**Matching a given volume per atom among crystals that contain hydrogen**

Calculations with PBEsol in VASP 6.6.1 are used to identify, among 11 crystals that contain hydrogen, a crystal with a volume per atom of 18.8 Å³, within 0.4 Å³. Candidates are taken one at a time. Known values of the mean atomic mass for all candidates are given in the table.

```
candidate                  mean atomic mass (u)
ZrZnH6 (R-3m)                                20
La2HC (R-3m)                                 73
MgTiH3 (Cmcm)                                15
Li4PH (I4_1/a)                               10
Sr2RuH6 (Fm-3m)                              31
Li2HClO (Pnma)                               13
LiH2ClO (Cmcm)                               12
NaBH4 (F-43m)                                 6
KPTeH2O3 (Cm)                                31
CsMnH3 (cubic perovskite)                    38
CsCuH2O2 (C2)                                38
```

Among crystals that contain hydrogen, earlier calculations indicate that those with a higher mean atomic mass generally also have a larger volume per atom, and the selection was made on this basis.

The first candidate is NaBH4, with a calculated volume per atom of 9.0 Å³. Since the result is too low, CsMnH3 is chosen next for its higher mean atomic mass of 38 u. Its calculated value is 13.9 Å³. The straight line through the two latest results indicates a mean atomic mass of about 70 u. Among those left, La2HC, at 73 u, is nearest. It yields 18.9 Å³. Its value lies within the tolerance, and it is thus the crystal sought.